The aim is to establish the biaxial strain in the (100) plane for which the density of As2Se3 (C2/m) lies within 0.02 g/cm³ of 5.52 g/cm³. To this end, runs at several settings were made with PBE+D3(BJ) in the unnamed code. Only the settings -2, -1, 0, +1 and +2 % are accessible to calculation.

A first calculation at 0 % yields 5.61 g/cm³.

The next run uses +1 % and gives 5.53 g/cm³. This setting was chosen because the value so far was too high, and stretching a crystal usually lowers its density.

The deviation from the target is within the tolerance, and the search ends here.